## Search over share of Ge replaced by Si for a target lattice parameter c of Li9Ge4 (P6_3/mmc)

Runs with PBE in GPAW 26.7.0 were carried out on Li9Ge4 (P6_3/mmc) to find the share of Ge replaced by Si that gives a lattice parameter c of 23.2830 Å, within 0.0300 Å. Calculations can be carried out only at the following settings: 0, 37.5, 62.5, 87.5 and 100 %.

A first run was made at 0 %, giving 23.8085 Å.

As the value from the first run, made at the edge of the available settings, was too high, only settings on one side are left to be considered. The run with 62.5 % gives 23.4893 Å.

The next run was made further along, at 87.5 %, because the last step had not gone far enough. It gave 23.3607 Å.

The direction of the last step was correct, but it did not go far enough. At 100 %, further on, 23.2975 Å was obtained.

This agrees with the target of 23.2830 Å within the tolerance. The search is therefore completed, after four runs.